# Finding the right share of Se replaced by Sb for a chosen distance to the site's neighbours in Se (P3_121)

We want the share of Se replaced by Sb at which Se (P3_121) has a distance to the site's neighbours of 2.7120 Å, to within 0.0020 Å, and we find it with PBE+D3(BJ) calculations in SIESTA. The possible settings are 0, 3.7, 5.56 and 11.11 %. Runs at other values are not an option.

The first run, at 5.56 %, gives 2.7054 Å.

That lies below the target. To see which way to go, a second run is made at 3.7 %, and it gives 2.6965 Å.

Moving that way took the value away from the target. On the other side, at 11.11 %, the run gives 2.7106 Å.

That is within the tolerance, so the search ends here after three runs.